To find out which biaxial strain in the (001) plane gives SiC7 (P-43m) a density of 3.455 g/cm³, within 0.008 g/cm³, we carry out a series of Tersoff calculations in LAMMPS 22 Jul 2025. Calculations are available only at the following settings: -1, 0, +1 and +2 %.

The first run, at -1 %, gives 3.511 g/cm³. With the result too high, we can rely on a simple physical fact: stretching a crystal usually lowers its density. The setting that this suggests next is 0 %, and it gives 3.457 g/cm³. That is close enough to the target of 3.455 g/cm³, and the search stops.